# Searching carbon vacancies for a target defect formation energy

Target: a defect formation energy of 1.53 eV, within 0.10 eV. Candidates: 13 carbon vacancies. I calculate them one by one with LDA, in the unnamed code. Known outward shifts of the neighbours of the candidates, from earlier calculations:

```
candidate  crystal structure                                                    defect  mean outward shift of neighbours (Å)
Si3GeSnC3               P3m1                 C vacancy (site 1 of 3), cell of 31 atoms                                −0.213
TaC                  WC type                               C vacancy, cell of 35 atoms                                 0.061
Hf5NbC6                P-3m1                 C vacancy (site 1 of 3), cell of 47 atoms                                 0.064
Al4C3                   R-3m                 C vacancy (5-fold site), cell of 27 atoms                                 0.001
CaCN2                   R-3m                               C vacancy, cell of 51 atoms                                −0.594
SiSn3C4                P-43m                               C vacancy, cell of 31 atoms                                −0.042
Nb4P3C                  P3m1                 C vacancy (site 2 of 2), cell of 47 atoms                                 0.149
Si7SnC8                F-43m       C vacancy (next to 3 Si and 1 Sn), cell of 31 atoms                                −0.027
Ta2W2CN3                Cmm2                               C vacancy, cell of 31 atoms                                −0.010
HfTa2C3                 Immm                 C vacancy (site 1 of 2), cell of 29 atoms                                 0.085
Ti4VCrC4                C2/m  C vacancy (next to 1 Cr, 3 Ti and 2 V), cell of 29 atoms                                 0.064
TaNbC2                 P-6m2       C vacancy (next to 2 Nb and 3 Ta), cell of 47 atoms                                −0.016
K2PdC2                 P-3m1                               C vacancy, cell of 29 atoms                                −0.673
```

For carbon vacancies, I know from earlier results that the defect formation energy is mostly lower when the outward shift of the neighbours is larger. I pick candidates accordingly.

The C vacancy in TaC comes first. It gives 0.44 eV.

Below target. The next choice is the C vacancy in Si3GeSnC3, with a smaller outward shift of the neighbours of −0.213 Å, giving 2.60 eV.

A straight line through the last two results puts the target at an outward shift of the neighbours of about −0.077 Å. Of those left, the C vacancy in SiSn3C4 comes nearest, at −0.042 Å. It gives 1.56 eV.

So this is the one, and I stop here.